## Finding the strain along [0001] under uniaxial stress that gives BaGa2H2 (P-3m1) a target maximum zone-centre phonon frequency without LO shift

The aim is to find the strain along [0001] under uniaxial stress at which BaGa2H2 (P-3m1) has a maximum zone-centre phonon frequency without LO shift of 1483.9 cm⁻¹ (tolerance 0.9 cm⁻¹). Calculations were run with r2SCAN in VASP. The available settings are limited to -3, -1.5, 0 and +1.5 %.

The search begins at 0 %, which yields 1478.4 cm⁻¹. The value is below the target. With only one point the direction is unclear, so +1.5 % is tried next, giving 1474.5 cm⁻¹. A straight line through the last two runs reaches the target at about -2.1 %. The nearest available setting is -1.5 %, which gives 1484.0 cm⁻¹. That lies close enough to 1483.9 cm⁻¹, and the search stops after three runs.